## Finding the biaxial strain in the (001) plane that gives NbAlFe2 (Heusler) a target strain normal to the plane

The strain normal to the plane of NbAlFe2 (Heusler) depends on the biaxial strain in the (001) plane. Which biaxial strain in the (001) plane gives -0.930 %, within 0.100 %? PBE calculations in GPAW 26.7.0 are used to find out. Runs are available only at -1.5, -0.75, +0.75 and +1.5 %.

Run 1 at -0.75 % gives 0.513 %.

Current value: too high. It is known that a crystal that is stretched in a plane usually gets thinner across it. That points to +1.5 %, which gives -0.935 %.

That is close enough to -0.930 %. Search done after two runs.

Exactly -0.930 % would lie at about +1.492 %, interpolated between runs.